**Screening crystals of space group C2/m that contain fluorine by their density**

Which of these 10 crystals of space group C2/m that contain fluorine has a density of 3.546 g/cm³, within 0.070 g/cm³? The density is calculated for one candidate at a time with PBEsol in Quantum ESPRESSO. The mean atomic mass of every candidate is already known and listed below.

```
candidate   mean atomic mass (u)
Ti4Pb2O9F2                    46
Sn2OF5                        44
Mg3CoF8                       24
Mg3HgF8                       35
Mg3CdF8                       28
Mg3ZnF8                       24
LiIn2CuF8                     38
Ti2Ag5F13                     44
Ge2OF5                        32
CaCdF4                        38
```

Among crystals of space group C2/m that contain fluorine, a higher mean atomic mass has mostly gone with a higher density in earlier results. That guides the choice here.

Candidate one is Ge2OF5, which gives 4.617 g/cm³. Since the result is too high, we turn to Mg3CoF8, which has a lower mean atomic mass (24 u). It gives 3.540 g/cm³. This crystal meets the target, and we stop.